# Finding the thickness of a film with (001) faces that gives Cu (fcc) a chosen work function

The question is which thickness of a film with (001) faces brings the work function of Cu (fcc) to 4.461 eV, within 0.008 eV. Calculations with PBE in VASP 6.6.1 answer it. The available settings are 5.4, 10.9, 16.3 and 21.7 Å. No others can be run.

The first run, at 10.9 Å, gives 4.534 eV. The value exceeds the target. One run cannot show which way to go. A second run at 16.3 Å gives 4.513 eV. The last step went the right way, but not far enough. The next run goes further, to 21.7 Å. It gives 4.462 eV. The value falls inside the tolerance. The search took three runs in all.